At what strain along [11-20] under uniaxial stress does the Fermi velocity of Ni2SbAs (P-6m2) come to 5.67 ×10⁵ m/s, within 0.01 ×10⁵ m/s? I answered this with PBE calculations in VASP 6.6.1. The geometries come from an earlier relaxation with PBEsol. The calculations were limited to the settings -1.5, 0, +1.5 and +3 %. Any answer therefore refers to one of these values rather than to a point in between.

The first run, at 0 %, gives 5.88 ×10⁵ m/s. The result is too high, and a second point is needed to know which way to go. At -1.5 % the value is 5.96 ×10⁵ m/s.

A straight line through the last two runs reaches the target at about +3.9 %. The nearest available setting is +3 %, which gives 5.67 ×10⁵ m/s. This lies close enough to the target of 5.67 ×10⁵ m/s, and the search was therefore stopped after three runs.